## Screening crystals of four elements by band gap

A band gap of 5.339 eV, within 0.090 eV, is sought among 11 crystals of four elements. The band gap of each candidate is obtained separately from an M06-2X calculation in VASP. The crystal structures used here had been relaxed beforehand with r2SCAN. Already known for all of them, the mean atomic mass is shown in the following table.

| candidate | structure | mean atomic mass (u) |
|---|---|---|
| Ga2CuAuS4 | I-4 | 66.03 |
| Ca2GaCuTe4 | I-42m | 90.48 |
| SrGe2PbO6 | Fm-3m | 53.61 |
| In2CuAuS4 | I-4 | 77.30 |
| In2AgAsTe2 | I-4m2 | 111.27 |
| AlGaTlP3 | P3m1 | 65.67 |
| BaGe2PbO6 | Fm-3m | 58.58 |
| Cu2HgSnTe4 | Fmm2 | 119.60 |
| Zn2GaCuTe4 | I-42m | 96.80 |
| AlGaBP3 | P3m1 | 33.41 |
| Mg2ZnHgS4 | I-42m | 55.35 |

Earlier results for crystals of four elements show that those with a higher mean atomic mass mostly have a smaller band gap, and this guides the choice of candidates.

Starting with In2CuAuS4, the calculation gives 3.544 eV. As the result is too low, the search moves to a lower mean atomic mass and takes SrGe2PbO6 (53.61 u), which comes out at 5.377 eV. This meets the target of 5.339 eV within the tolerance, so this crystal is the match, after two runs.